We have been working through 11 films that contain oxygen to find one with an electron affinity of 4.47 eV, within 0.09 eV, by calculating the electron affinity of each candidate in turn with PBE in GPAW. The structures used here were relaxed beforehand with PBEsol.

The band gap of each candidate is known from earlier calculations and is listed in the table below.

| candidate | crystal structure | film | band gap (eV) |
|---|---|---|---|
| AlGaO3(0001) | R-3 | 8.8 Å | 3.750 |
| TiGeO4(100) | Pmn2_1 | 8.7 Å | 2.199 |
| Mg2SnO4(010) | Pbam | 4.9 Å | 2.848 |
| GeO2(0001) | P3_221 | 7.6 Å | 2.831 |
| Zr3Sn2O10(001) | – | 8 Å, Sn at the surface | 1.531 |
| Al2O3(0001) | R-3c | 6.5 Å | 5.089 |
| Li3AlGa2O6(010) | C2/m | 13.0 Å | 2.769 |
| Al3GaO6(11-20) | R-3 | 4.8 Å | 2.920 |
| SiO2(110) | – | 11 Å, O at the surface | 4.285 |
| TeO2(001) | P4_12_12 | 7.4 Å | 3.335 |
| LiAlO2(11-20) | R-3m | 7.0 Å | 3.277 |

Earlier results for films that contain oxygen show that those with a larger band gap mostly have a smaller electron affinity, and this was used to guide the choice of candidates. We began with Mg2SnO4(010) and obtained an electron affinity of 3.43 eV. As that fell short of the target, TiGeO4(100) followed, a crystal with a smaller band gap (2.199 eV), and it gave 4.24 eV. That was lower than wanted, so the search continued with Zr3Sn2O10(001), which has a smaller band gap at 1.531 eV. Its result was 4.52 eV. That matches the target of 4.47 eV, and the search was complete.